A search among point defects in crystals that contain antimony for a given defect formation energy

Among 14 point defects in crystals that contain antimony, a crystal is sought whose defect formation energy is 1.1 eV, to within 0.1 eV. For this purpose the defect formation energy is calculated candidate by candidate with PBE+D3(BJ) using VASP.

Values of the outward shift of the neighbours are available from earlier calculations for all candidates and are summarised in the following table.

```
candidate     crystal structure                                                                       defect  mean outward shift of neighbours (Å)
SbSeI                      Pnma                                           Se-on-I antisite, cell of 36 atoms                                 -0.24
Sb2Te3                     R-3m  Te-on-Sb antisite, −1% biaxial strain in the (0001) plane, cell of 35 atoms                                  0.04
SbSBr                      Pnma                                           S-on-Br antisite, cell of 24 atoms                                 -0.18
SbI3                      P-31m                                                  I vacancy, cell of 23 atoms                                 -0.22
Sb2TeSeS                    R3m                                           Se-on-S antisite, cell of 35 atoms                                  0.06
InSb3Se6                    R3m                                   Se vacancy (site 6 of 6), cell of 29 atoms                                 -0.08
Sb2S3                      R-3m                                    S vacancy (6-fold site), cell of 34 atoms                                 -0.24
Sb4Te5S                      P1                            Sb-on-Te antisite (site 2 of 5), cell of 30 atoms                                 -0.08
ScSbTeSe2                   R3m                           Te-on-Se antisite (next to 6 Sb), cell of 30 atoms                                  0.09
InSb3S6                     R3m                                    S vacancy (site 2 of 6), cell of 29 atoms                                 -0.18
Sb2As2Te3Se3                R3m                                   Te vacancy (site 1 of 3), cell of 29 atoms                                 -0.05
BiSb3Te5Se                   Cm                            Te-on-Sb antisite (site 2 of 3), cell of 30 atoms                                  0.03
ScSb3Te4Se2                  Pm                            Sb-on-Te antisite (site 1 of 4), cell of 30 atoms                                 -0.14
Bi5SbTe8Se                   Cm                            Te-on-Bi antisite (site 4 of 5), cell of 30 atoms                                 -0.01
```

The selection makes use of the observation, from earlier results for point defects in crystals that contain antimony, that a larger outward shift of the neighbours is mostly accompanied by a lower defect formation energy.

The calculation is first performed for the Te vacancy in Sb2As2Te3Se3, yielding a defect formation energy of 1.8 eV.

This result is too high, so a crystal with a larger outward shift of the neighbours is taken next: the Te-on-Se antisite in ScSbTeSe2, with an outward shift of the neighbours of 0.09 Å. It gives 0.6 eV.

If the last two results are joined by a straight line, the target corresponds to an outward shift of the neighbours of about 0.03 Å. Among the remaining crystals, the Te-on-Sb antisite in BiSb3Te5Se, at 0.03 Å, lies nearest. It yields 0.9 eV.

A linear estimate from the last two results puts the target at an outward shift of the neighbours of about -0.01 Å. The closest remaining candidate is the Te-on-Bi antisite in Bi5SbTe8Se (-0.01 Å), for which 1.0 eV is obtained.

The result lies within the tolerance of the target, so this is the crystal that was looked for, and the search is concluded after four runs.